Using MACE-MPA-0+D3(BJ) in MACE 0.3.16, we looked for the pressure at which the density of SrTiO3 (cubic perovskite) comes to 5.12 g/cm³, allowing a deviation of 0.01 g/cm³. Calculations are available only at 0, 2, 4 and 6 GPa, so the answer is limited to these settings.

The first run, at 0 GPa, gives 5.07 g/cm³. So far the result is too low. Because pressure raises the density, the search continued with 2 GPa and obtained 5.12 g/cm³. This lies within the tolerance around the target of 5.12 g/cm³, so the search ends after two runs.